**Finding the biaxial strain in the (010) plane that gives Ti2VMoSi4 (Pmm2) a chosen volume per atom**

The question here is at which biaxial strain in the (010) plane the volume per atom of Ti2VMoSi4 (Pmm2) reaches 13.82 Å³, within 0.05 Å³. We answer it with PET-OMAD-S calculations in UPET 0.3.1. The available settings are limited to -3, -1.5, 0, +1.5 and +3 %.

Our first try is at 0 %, which gives 14.07 Å³.
Our current value is too high, and stretching a crystal usually gives it more volume. The search therefore moves to −3 %, which gives 13.50 Å³.
A straight line through the last two runs reaches the target at about −1.3 %. The nearest setting available is −1.5 %, which gives 13.79 Å³.
This is close enough to the target, and no further runs are needed.

The table below lists all the runs described above, in the order in which they were made.

```
strain (%)  volume per atom (Å³)
0                          14.07
−3                         13.50
−1.5                       13.79
```